**Finding the volume per atom that gives HfN (rock salt) a target pressure**

Runs with PBEsol+D3(BJ) in VASP 6.6.1 are used to find the volume per atom at which the pressure of HfN (rock salt) equals -10.8 GPa within 0.9 GPa. Calculations are available only at the following settings: 10.734, 10.878, 10.957, 11.405, 11.528 and 11.628 Å³.

Starting at 10.957 Å³, the run gives 4.1 GPa.

The value so far is too high. Since a smaller volume means a higher pressure, the next run moves to 11.628 Å³, which gives -12.8 GPa.

The last two runs, joined by a straight line, point to about 11.549 Å³. The run at 11.528 Å³, the nearest setting, gives -10.6 GPa.

This lies within the tolerance of the target, so the search ends after three runs.